Which of 13 crystals of space group I4/mmm has a mean nearest-neighbour distance of 2.5869 Å, within 0.0300 Å? To find out, we calculate the mean nearest-neighbour distance with SevenNet-l3i5 in SevenNet for one candidate after another.

The following table lists the known mean atomic mass of each candidate.

```
candidate  mean atomic mass (u)
YNi2P2                       54
TaGa2Ni                      95
Ag8Sn                       109
MnCo5Pt2                     92
In2CuO4                      51
Cs2AuF4                      77
Ca2ZnN2                      35
Cs2CuF4                      58
MoSi2                        51
Ca2SiO4                      25
Co2NiCu                      60
Cs2AgF4                      64
HfNi2Si2                     70
```

In earlier results for crystals of space group I4/mmm, the mean nearest-neighbour distance was mostly larger when the mean atomic mass was higher. The next candidate is chosen with this in mind.

1. First we calculate Ca2SiO4, which gives 1.9619 Å.
2. Since the value falls short of the target, Cs2AuF4 was taken next because of its higher mean atomic mass of 77 u. The result is 2.4598 Å.
3. The last two results, joined by a straight line, suggest a mean atomic mass of about 90 u. Among those left, MnCo5Pt2 (92 u) is closest. The result is 2.5961 Å.

MnCo5Pt2 gives 2.5961 Å and meets the target. In total we needed three runs.